Phosphorus-doped crystals screened for a target substitution energy

The question is this. Which of 8 phosphorus-doped crystals has a substitution energy of 7.899 eV, within 0.400 eV? The substitution energy is calculated for one candidate at a time, with PBEsol in the unnamed code.

For each candidate, the change in volume per atom has already been calculated. We collect these values here.

| candidate | crystal structure | defect | change in volume (%) |
|---|---|---|---|
| Nb4CN2 | I-4m2 | P-doped, cell of 35 atoms | 2.61 |
| Mg2Zn3Te5 | R3m | P-doped, cell of 40 atoms | -1.80 |
| Si3Ge6Sn | Cm | P-doped, cell of 30 atoms | 0.09 |
| Y2CS | R-3m | P-doped, cell of 28 atoms | 2.31 |
| PtS | P4_2/mmc | P-doped, −0.75% biaxial strain in the (001) plane, cell of 32 atoms | 0.43 |
| Sr2TiO4 | I4/mmm | P-doped, cell of 35 atoms | 5.64 |
| Sc2O3 | C2/m | P-doped, cell of 45 atoms | 2.79 |
| IrO2 | P4_2/mnm | P-doped, cell of 24 atoms | -3.28 |

Earlier results suggest a rule that holds for phosphorus-doped crystals. Where the change in volume per atom is larger, the substitution energy is mostly higher as well. We follow this rule in choosing candidates. First, P-doped Mg2Zn3Te5 is calculated. Its substitution energy is 1.641 eV. The result lies below the target. We therefore turn to a crystal with a larger change in volume per atom: P-doped Nb4CN2, at 2.61 %. Its value is 3.010 eV. This is too low. The next candidate should have a larger change in volume per atom. We take P-doped Sr2TiO4, with a change in volume per atom of 5.64 %. It gives 8.175 eV. With this result the target is met. The search ends here.